Which of 10 crystals that contain aluminium has a minimum direct gap of 1.0 eV, within 0.1 eV? To answer this, we calculate the minimum direct gap with LDA in CP2K, one candidate at a time.

For each candidate, the volume per atom is known from earlier calculations:

| candidate | volume per atom (Å³) |
|---|---|
| Al5InAs6 (C222) | 23.1 |
| InAlN2 (Pmma) | 16.2 |
| AlAgO2 (P6_3/mmc) | 10.6 |
| AlGaIn3As3P2 (Cm) | 24.2 |
| AlGa2N3 (I-4m2) | 10.9 |
| ScAl2InSe6 (Cm) | 23.1 |
| Y2AlInN4 (P-4m2) | 14.3 |
| Al2GaInN4 (I-42m) | 11.6 |
| Al2O3 (Cmc2_1) | 12.8 |
| AlIn3N4 (Pm) | 13.9 |

The choice is guided by earlier results for crystals that contain aluminium. In these, a larger volume per atom mostly comes with a smaller minimum direct gap.

For the first candidate, AlGaIn3As3P2, the minimum direct gap is 0.4 eV.

Below the target: a smaller volume per atom is needed, and ScAl2InSe6, at 23.1 Å³, gives 1.0 eV.

That is close enough to 1.0 eV, and the search ends with this crystal.